Selecting from crystals of three elements a crystal of given effective electron mass

To identify, among 15 crystals of three elements, a crystal with an effective electron mass of 0.28 mₑ to within 0.02 mₑ, PBE calculations in Elk are carried out for one candidate after another. Earlier calculations give the minimum direct gap of each candidate, as listed in the table below.

```
candidate,minimum direct gap (eV)
NaLiSe (half-Heusler),2.504
ScAlN2 (R-3m),2.566
MgZnTe2 (P3m1),1.217
TiSiC2 (P6_3mc),1.030
ScInN2 (R-3m),2.311
YAgSe2 (P3m1),1.005
AlAgO2 (R3m),1.586
ScGaN2 (R-3m),2.654
LiInS2 (I-42d),2.151
CaSnO3 (cubic perovskite),2.317
AlAgO2 (R-3m),1.715
Cs2IF (R-3m),3.586
CdSnF4 (R-3m),3.185
ScAlN2 (P4/mmm),0.749
CaZn2N2 (P-3m1),0.628
```

The choice is guided by earlier results for crystals of three elements, in which the effective electron mass is mostly larger where the minimum direct gap is larger. For Cs2IF, the first crystal calculated, the effective electron mass is 0.40 mₑ. To lower the result, a candidate with a smaller minimum direct gap is needed, and CdSnF4 (3.185 eV) is calculated next, giving 0.57 mₑ. Contrary to the rule of thumb, CdSnF4 has moved away from the target, and so the minimum direct gap cannot be the only factor. We carry on with the remaining candidates. Being too high, the result points towards a smaller minimum direct gap. The choice falls on AlAgO2 (R-3m) (1.715 eV), which gives 0.27 mₑ. The result agrees with the target of 0.28 mₑ to within the tolerance, so this crystal is the one required.